Which of 11 crystals of space group Pm that contain sulfur has a volume per atom of 23.59 Å³, within 0.40 Å³? The volume per atom is calculated with LDA in SIESTA, one candidate at a time.

The table gives the mean atomic mass, already known, for every candidate.

```
candidate,mean atomic mass (u)
Ga2In6Se5S3,82.46
WMo3Te7S,116.41
Ga4In4Se5S3,76.83
Mo4SeS7,57.27
Al8Te3Se3S2,56.23
Al2Ga2In4Se5S3,71.48
Pb4TeSeS2,137.44
GeSnSe2S2,68.90
Ge2TeS,76.23
WMoS4,68.01
TaVS5,56.03
```

The choice is guided by earlier results for crystals of space group Pm that contain sulfur: where the mean atomic mass is higher, the volume per atom is mostly larger as well. Starting with WMoS4 gives 17.22 Å³. The result is too low, so WMo3Te7S follows, with a higher mean atomic mass of 116.41 u. It yields 23.83 Å³. The result is within the tolerance, and this crystal is the one sought.